This brief looks for the biaxial strain in the (001) plane at which BaZrO3 (cubic perovskite) has a volume per atom of 14.76 Å³, to within 0.03 Å³. The calculations use LDA and are run with VASP. For reference, the available settings are -1.5, -0.75, 0, +0.75 and +1.5 %, and no others.

At -1.5 %, the first calculation yields 14.09 Å³. A value that is too low calls for a change of setting, and stretching a crystal usually gives it more volume. The next choice is 0 %, with a result of 14.41 Å³. A straight line through the last two runs reaches the target at about +1.64 %. The nearest available setting is +1.5 %, which gives 14.74 Å³. The value is now close enough to 14.76 Å³, and the search ends after three runs.